**Target electron affinity among films that contain gallium**

Task: find which of 12 films that contain gallium has an electron affinity of 3.57 eV, within 0.02 eV. The electron affinity is calculated for one candidate at a time with revPBE in GPAW. Before these calculations, each structure was relaxed with PBE. Earlier calculations give the band gap of each candidate:

| candidate | crystal structure | film | band gap (eV) |
|---|---|---|---|
| AlGa2P2N(100) | Imm2 | 5.5 Å | 0.35 |
| Ga4AsP2N(100) | – | 8 Å, N at the surface | 1.41 |
| GaInAsN(11-20) | P3m1 | 3.7 Å | 1.51 |
| GaSb(110) | – | 9 Å, Sb at the surface | 0.64 |
| GaP(10-10) | wurtzite | 10.1 Å | 1.59 |
| GaPSe4(100) | I-4 | 6.0 Å | 1.59 |
| Al4Ga2As3P3(100) | – | 8 Å, P at the surface | 1.27 |
| AlGa2N3(010) | Imm2 | 9.5 Å | 2.04 |
| GaCuS2(110) | I-42d | 7.6 Å | 1.39 |
| Al4GaAs2P3(100) | Imm2 | 7.9 Å | 1.39 |
| AlGaAsN(11-20) | R3m | 7.1 Å | 0.84 |
| Ga4SbAsP2(100) | – | 8 Å, Sb at the surface | 1.47 |

Within films that contain gallium, candidates with a larger band gap have mostly shown a smaller electron affinity in earlier results, which directs the selection.

Run 1: GaSb(110), giving 3.68 eV. The result lies above the target, so the search moves to a larger band gap. AlGaAsN(11-20), at 0.84 eV, gives 3.84 eV. The result for AlGaAsN(11-20) moved away from the target, against the rule of thumb, so band gap is not all that counts. The search continues. Since the value is too high, the next candidate is GaCuS2(110), whose band gap is larger (1.39 eV). Result: 3.85 eV. The step to GaCuS2(110) led away from the target, which shows that band gap is only a rough guide. The search proceeds. To lower the result, GaP(10-10) is tried, with a larger band gap of 1.59 eV. It gives 3.57 eV. The search stops here, since this crystal matches 3.57 eV.